The pressure at which Ge2Se6C (C222) reaches the wanted volume per atom

In this part we want to find the pressure at which the volume per atom of Ge2Se6C (C222) reaches 28.53 Å³, within 0.20 Å³. To answer this we ran calculations with PBE in GPAW 26.7.0. Our choice was restricted to the settings we could actually run, which were 0, 1.5, 3 and 4.5 GPa.

At 0 GPa, the result is 30.94 Å³. Since pressure lowers the volume per atom and our value was too high, it made sense to try 3 GPa next. That run gave 28.46 Å³. That lies within the tolerance of the target, so no more runs are needed.